For GaAl3N4 (P-43m), the biaxial strain in the (001) plane is sought that gives a band gap of 4.499 eV to within 0.009 eV. Each setting is evaluated with HSE06@PBE in GPAW. The geometries come from an earlier relaxation with PBEsol. Calculations are available only at -3, -2, -1 and 0 %, so the question can be answered only for these settings.

At 0 %, the initial calculation yields 4.679 eV. Because the opening run at the extreme end of the range already produced a value above the target, the search could move in one direction only. At -1 % the result was 4.622 eV. According to a linear estimate from the last two runs, the target lies at about -3.2 %. A run at the nearest available setting, -3 %, gives 4.505 eV. Since the target of 4.499 eV is met within the tolerance, the search stops here.

A complete record of the runs, in the order they were made, is given below.

```
strain (%)  band gap (eV)
0                   4.679
-1                  4.622
-3                  4.505
```